The target is a minimum optical phonon frequency of 294.6 cm⁻¹ for NiSi2 (fluorite). A deviation of up to 0.8 cm⁻¹ is acceptable. We change the strain along [001] under uniaxial stress and calculate with PBEsol in VASP. Only the following settings can be chosen for a run: 0, +1.2, +2.4 and +3.6 %.

Our starting point is 0 %. There the calculation gives 310.4 cm⁻¹.

The first run sat at one end of the range of settings, and its result came out too high. That leaves settings on one side only. The next run, at +2.4 %, gives 305.4 cm⁻¹.

The direction was correct, but the step was too small. So we try +3.6 %. The result is 294.6 cm⁻¹.

This is within the tolerance. So the search stops here.

Every run we made so far appears in the table below. The runs are listed from first to last.

```
strain (%),min. optical phonon at Γ (cm⁻¹)
0,310.4
2.4,305.4
3.6,294.6
```